This entry seeks the strain along [0001] under uniaxial stress at which ReB2 (P6_3/mmc) has a transverse strain of -0.137 %. A deviation of 0.010 % is accepted. The runs use r2SCAN in the unnamed plane-wave code. The permitted settings are -1, -0.5, +0.5 and +1 %. Runs at other settings are not possible.

At -1 % the result is 0.141 %. The value so far is too high. It is known that a crystal that is stretched in one direction usually shrinks across it. The next setting is chosen on the side this points to. That setting is +0.5 %. It gives -0.067 %. A straight line through the two latest points reaches the target at roughly +1.00 %. The setting +1 % comes closest. The run there gives -0.133 %. This lies within the tolerance, and the search ends.